Using SevenNet 0.13.0 with SevenNet-l3i5, a series of runs is made to locate the biaxial strain in the (11-20) plane at which the strain normal to the plane of BaMoS3 (P6_3/mmc) matches -0.6 % to within 0.2 %. The available runs are restricted to -1.6, -0.8, +0.8 and +1.6 %.

Run one is made at -0.8 % and gives 0.8 %. It is known that a crystal that is stretched in a plane usually gets thinner across it. With the present value too high, the search therefore moves to +0.8 %, which returns -0.7 %. The result is within tolerance, which concludes the search.